Goal: among 8 crystals of space group Pm-3, find one whose elastic constant C12 is 168.18 GPa within 3.00 GPa. Calculations use PET-OMAD-S in UPET, one crystal at a time. The table lists the formation energy of each candidate from earlier calculations.

```
candidate	formation energy (eV/atom)
AuIrMo6	0.02
Nb6BiSb	-0.18
TaW7	0.11
Ta6AlSb	-0.15
AlPtW6	-0.07
Mo6SnAs	-0.02
PtRhMo6	-0.06
Nb6AlAs	-0.29
```

Among crystals of space group Pm-3, formation energy and elastic constant C12 mostly rise together: a higher formation energy tends to mean a higher elastic constant C12. This guides our choice.

The first candidate is AlPtW6. Its elastic constant C12 comes out as 142.72 GPa. This is too low, so we pick a crystal with a higher formation energy: AuIrMo6, at 0.02 eV/atom. It gives 163.07 GPa. That falls short. A higher formation energy should help, so we take TaW7 with 0.11 eV/atom. It yields 168.73 GPa. The result meets the target of 168.18 GPa, so this is our crystal.